This section asks what biaxial strain in its plane brings the ionisation energy of ZrSnS4 (single layer) to 6.655 eV. A tolerance of 0.007 eV applies, and the calculations use PBE in VASP. The accessible settings are limited to -1, -0.5, 0, +0.5 and +1 %.

The first setting tried is -1 %. It gives 6.511 eV. The first run used an extreme setting, and its value was too low. Only settings on one side therefore remain. The next run uses 0 %. It gives 6.584 eV. The last two runs define a straight line that meets the target at roughly +0.97 %. The setting +1 % lies closest to this. It gives 6.652 eV. This lies within the tolerance of the target, and the search ends.